Which of 12 crystals that contain carbon has a band gap of 0.55 eV, within 0.08 eV? The band gap is calculated for one candidate at a time, with SCAN+rVV10 in VASP 6.6.1. The crystal structures had been relaxed with r2SCAN before these calculations. For all candidates, the mean atomic mass is known beforehand. The values are listed below.

```
candidate  structure  mean atomic mass (u)
ScGa3C3     P6_3/mmc                    41
CuCNO         P6_3mc                    26
CuTeCN        P6_3mc                    54
ZrTaAlC        P-6m2                    78
ScAl3C3     P6_3/mmc                    23
TaAlMoC        P-6m2                    79
ScTl3C3     P6_3/mmc                    99
CuCSN         P6_3mc                    30
ScIn3C3     P6_3/mmc                    61
TiTaAlC        P-6m2                    67
HfTaAlC        P-6m2                   100
CuSeCN        P6_3mc                    42
```

For crystals that contain carbon, earlier results indicate that the band gap mostly falls as the mean atomic mass rises. Candidates were therefore chosen on this basis. The search begins with TiTaAlC, which gives 0.00 eV. Since the value is too low, a candidate with a lower mean atomic mass is chosen. CuTeCN (54 u) gives 1.50 eV. A straight line through the last two results puts the target at a mean atomic mass of about 62 u. Of the remaining candidates, ScIn3C3 comes closest (61 u), and it gives 0.54 eV. The target 0.55 eV is thereby met, so this crystal was taken as the one looked for.